### Screening crystals of space group I-42m that contain tellurium for a chosen value of the volume per atom

Calculations with PBE in VASP 6.6.1 are used, one candidate at a time, to find which of 12 crystals of space group I-42m that contain tellurium has a volume per atom of 30.6 Å³ to within 0.4 Å³.

Each candidate's mean atomic mass is known in advance, as the following table shows.

| candidate | mean atomic mass (u) |
|---|---|
| MgNi3Te4 | 88.8 |
| Zr2CdSnTe4 | 115.5 |
| Be3CdTe4 | 81.2 |
| Zn3BeTe4 | 89.4 |
| GeSb2Te4 | 118.1 |
| Sb2Te4O | 110.0 |
| Cd3HgTe4 | 131.0 |
| CdGeTe4Br2 | 106.9 |
| MgCd3Te4 | 109.0 |
| BeHg3Te4 | 140.1 |
| BeTeS4 | 44.1 |
| Zr2NbTe4 | 112.3 |

Among crystals of space group I-42m that contain tellurium, a higher mean atomic mass has mostly gone with a larger volume per atom in earlier results, and the choice of candidates follows this. The first candidate is MgCd3Te4, with a volume per atom of 35.8 Å³. Too high a result points to a lower mean atomic mass, and Be3CdTe4, at 81.2 u, is calculated next, yielding 25.7 Å³. A straight line through the last two results puts the target at a mean atomic mass of about 94.7 u. Of the candidates left, Zn3BeTe4 comes nearest at 89.4 u, and it gives 27.8 Å³. From a straight line through the last two points, a mean atomic mass of about 100.3 u should meet the target. The nearest candidate left is CdGeTe4Br2, at 106.9 u, giving 31.3 Å³. After four runs, the search ends without a match. Going by the results so far and the rule that guided the search, the wanted crystal should have a mean atomic mass between 89.4 u and 106.9 u, yet none of the untried candidates falls in that range. The closest result was that of CdGeTe4Br2, with 31.3 Å³.